### MgZnO2 (I-42d): locating a target strain normal to the plane as a function of biaxial strain in the (100) plane

For MgZnO2 (I-42d), the biaxial strain in the (100) plane yielding a strain normal to the plane of -1.5 % to within 0.1 % is sought. MACE-MPA-0 calculations with MACE 0.3.16 are used for this purpose. No settings other than -1, -0.5, +0.5 and +1 % were available for the calculations.

The search is started at -0.5 %, where 0.7 % is obtained.

Because a crystal that is stretched in a plane usually gets thinner across it and the current value was too high, +0.5 % was chosen for the next run, giving -0.7 %.

Linear estimation based on the last two runs gives a setting of about +1.07 %. The run at +1 %, the closest available, results in -1.5 %.

The target of -1.5 % is thus met within the tolerance, and no further runs were required.